# Finding the strain along [100] under uniaxial stress at which Si5Ge3 (Cm) reaches a target minimum direct gap

The goal is a minimum direct gap of 1.13 eV for Si5Ge3 (Cm), within 0.01 eV, by adjusting the strain along [100] under uniaxial stress. The runs below were done with r2SCAN in GPAW 26.7.0. The atomic positions and cell shapes were taken from a prior PBEsol relaxation. Of all the settings one might want, only 0, +1, +2 and +3 % can actually be computed.

A first run at +3 % comes out at 0.96 eV. At an end of the range, the first value was too low. There is nothing further out to try, so the search steps inward to +1 %, where the value is 1.05 eV. Fitting a straight line to the last two runs gives roughly -0.8 %. Taking the nearest available setting, 0 %, the result is 1.13 eV. That falls within the tolerance around the target, which ends the search.